At which biaxial strain in the (11-20) plane does the mean nearest-neighbour distance of Mg3Sb2 (P-3m1) come to 2.891 Å, within 0.001 Å? We find out with PET-OMat-S in UPET. We restrict the search to the settings we can compute, which are -1, -0.5, 0, +0.5 and +1 %.

The first run, at 0 %, gives 2.905 Å. Here stretching a crystal usually moves its atoms apart. Our result is too high, so −0.5 % is the sensible next step. It yields 2.898 Å.

The last two runs give a linear estimate of about −1.00 %. We choose −1 %, the closest setting, and find 2.891 Å. This meets the target of 2.891 Å. The search ends.